### Matching a required mean nearest-neighbour distance of WSi2 (P6_222) through the strain along [1-100] under uniaxial stress

I wanted to know at which strain along [1-100] under uniaxial stress the mean nearest-neighbour distance of WSi2 (P6_222) would come to 2.5659 Å, within 0.0002 Å. This was worked out with PBEsol calculations in GPAW. Runs were possible only at the settings -1.6, -0.8, 0, +0.8 and +1.6 %, so the calculations were limited to these values.

The first setting tried was 0 %, and the result was 2.5644 Å.

The value was below the target. Since one run could not show the direction, a second run was made at -0.8 %, which gave 2.5654 Å.

The direction was right but the step was too small. A run further on, at -1.6 %, gave 2.5659 Å.

As this was close enough to 2.5659 Å, the search was finished.

All the runs described above are listed in the table below, in the order in which they were carried out.

```
strain (%)  mean nearest-neighbour distance (Å)
0                                        2.5644
-0.8                                     2.5654
-1.6                                     2.5659
```